The aim is to find the share of Se replaced by S at which Sb2Se3 (Pnma) has a density of 5.253 g/cm³ to within 0.060 g/cm³. Each run is a SevenNet-0+D3(BJ) calculation in SevenNet. No settings other than 0, 16.7, 50, 75 and 100 % can be run.

A first calculation at 0 % returns 6.122 g/cm³.

Too high a value from the first run, made at the outermost setting, leaves one side to search. Running 16.7 % next yields 5.895 g/cm³.

The last two runs, joined by a straight line, point to about 64 %. At 75 %, the nearest setting available, the result is 5.261 g/cm³.

The tolerance is met, and the search concludes.